Among 11 zinc-doped crystals, we look for a substitution energy of 5.7 eV, within 0.1 eV, by computing one candidate at a time with PBE in the unnamed plane-wave code.

The following table collects the distance to the site's neighbours of each candidate as obtained in earlier calculations.

| candidate | crystal structure | defect | mean distance to neighbours (Å) |
|---|---|---|---|
| Al4CoAg | R-3m | Zn-doped, cell of 24 atoms | 2.61 |
| MgAl2O4 | Imma | Zn-doped, cell of 28 atoms | 2.08 |
| Y3Ti3Al2C2 | P4mm | Zn-doped, cell of 30 atoms | 3.16 |
| GaB2Sb2As | P3m1 | Zn-doped, cell of 24 atoms | 2.48 |
| AlGa3O6 | R3 | Zn-doped, cell of 40 atoms | 2.10 |
| MgRuSn4 | I4/mcm | Zn-doped, cell of 24 atoms | 2.96 |
| Al2GaP3 | Cm | Zn-doped, cell of 24 atoms | 2.38 |
| Sr3LiSbO6 | R-3c | Zn-doped, cell of 44 atoms | 2.28 |
| Co3Cu3Se2S4 | P3m1 | Zn-doped, cell of 36 atoms | 2.38 |
| YGa2N3 | P3m1 | Zn-doped, cell of 24 atoms | 2.10 |
| AlGa4In3P8 | Pm | Zn-doped, cell of 32 atoms | 2.40 |

The choice of candidates follows a trend seen in earlier results for zinc-doped crystals. In these, a larger distance to the site's neighbours usually comes with a lower substitution energy. Zn-doped Co3Cu3Se2S4 comes first, with a calculated substitution energy of −0.2 eV. This is too low, so we turn to a crystal with a smaller distance to the site's neighbours: Zn-doped MgAl2O4, with a distance to the site's neighbours of 2.08 Å, gives 5.7 eV. This makes it the crystal sought, and the search stops here.